**Search among crystals of three elements for a target minimum direct gap**

The aim of this search is a minimum direct gap of 0.90 eV within 0.10 eV among 11 crystals of three elements. The minimum direct gap of each candidate was calculated individually with LDA in VASP.

Each candidate's formation energy was already available from earlier calculations. I list them here.

| candidate | formation energy (eV/atom) |
|---|---|
| BeTeO4 (I-4) | -1.654 |
| FeRuS4 (P2/m) | -0.823 |
| Li2As2C (I4/mmm) | 0.290 |
| Sn3Se2S4 (P-3m1) | -0.444 |
| HfRhP (half-Heusler) | -1.062 |
| Si5PbN8 (Pm) | -0.946 |
| LiScO2 (P6_3/mmc) | -3.184 |
| NaAlGe (half-Heusler) | -0.085 |
| TiSi4C5 (R3m) | -0.181 |
| InHO2 (Pmn2_1) | -1.763 |
| ScAl3N4 (P-43m) | -1.688 |

I picked the next candidate using a trend seen in earlier results for crystals of three elements, where those with a higher formation energy mostly have a smaller minimum direct gap.

The minimum direct gap of NaAlGe, the first candidate, is 0.39 eV.

The value is below the target. Moving to a lower formation energy, I calculated Sn3Se2S4, whose formation energy is -0.444 eV/atom, and found 0.86 eV.

With this result, the crystal meets the target value 0.90 eV, and no further candidates were needed.